Selection of a crystal with a target transverse speed of sound from crystals that contain platinum

Which of 12 crystals that contain platinum has a transverse speed of sound of 2.802 km/s, within 0.040 km/s? The candidates are calculated one by one with PET-OMat-S in UPET. The known mean atomic masses of the candidates are listed in the table below.

```
candidate	mean atomic mass (u)
MnNi6Pt (Fm-3m)	75
Co2PtSi6 (Immm)	53
NiPt3W (Cm)	166
Ni4Pt (R-3m)	86
Fe2Ni4Pt3 (C2/m)	104
Sr4Ca2Li3Pt3 (P1)	86
VPdPt (Fmm2)	117
MnCoNiPt (Pmmm)	92
GdPt5 (P6/mmm)	189
Cd2Pt10AsP (I4/mmm)	163
Mn2Ni3Pd2Pt (Pmm2)	87
Pt4Bi5P3 (R3)	160
```

The choice is guided by earlier results for crystals that contain platinum, in which those with a higher mean atomic mass mostly have a lower transverse speed of sound. A first calculation for Fe2Ni4Pt3 yields 2.451 km/s. This is too low, so a crystal with a lower mean atomic mass is taken next: MnNi6Pt, whose mean atomic mass is 75 u. It gives 2.921 km/s. Since the value is too high, a candidate with a higher mean atomic mass follows, namely Ni4Pt with 86 u. The calculation gives 2.819 km/s. This crystal is therefore the one sought, and the search ends.